# Searching point defects in crystals that contain silicon for a target defect formation energy

We look among 8 point defects in crystals that contain silicon for a defect formation energy of 3.49 eV, within 0.10 eV. The defect formation energy is computed for a single candidate at a time, using PBE in CP2K 2026.2. Past calculations have worked out the maximum shift of a host atom for each of these crystals. The table below collects them.

| candidate | crystal structure | defect | max. shift of a host atom (Å) |
|---|---|---|---|
| WSiGe | I4mm | W-on-Ge antisite, cell of 27 atoms | 0.1 |
| SiSn3O8 | Cmmm | O vacancy (next to 3 Sn), cell of 23 atoms | 0.2 |
| Si5Ge | I-4m2 | Ge vacancy, cell of 29 atoms | 0.5 |
| SiGeSn2O8 | Immm | Si-on-Sn antisite, cell of 24 atoms | 0.2 |
| Si3Ge2Sn2C3 | P3m1 | Si-on-Ge antisite (3-fold site), cell of 30 atoms | 0.0 |
| SiGe5 | Cm | Si-on-Ge antisite (site 3 of 5), +1.5% biaxial strain in the (11-20) plane, cell of 24 atoms | 0.0 |
| Si3Pb2C5 | C2 | C vacancy (site 2 of 3), cell of 29 atoms | 0.3 |
| CoAuSi4 | C2/m | Si-on-Au antisite, −0.8% biaxial strain in the (10-10) plane, cell of 24 atoms | 0.1 |

A rule of thumb guides the next pick. In earlier results for point defects in crystals that contain silicon, those with a larger maximum shift of a host atom mostly have a higher defect formation energy.

First up is the W-on-Ge antisite in WSiGe, with a defect formation energy of 2.29 eV. To bring the value up, we need a larger maximum shift of a host atom. The O vacancy in SiSn3O8 has 0.2 Å and gives 3.55 eV. That is close enough to 3.49 eV. The search among the crystals ends here.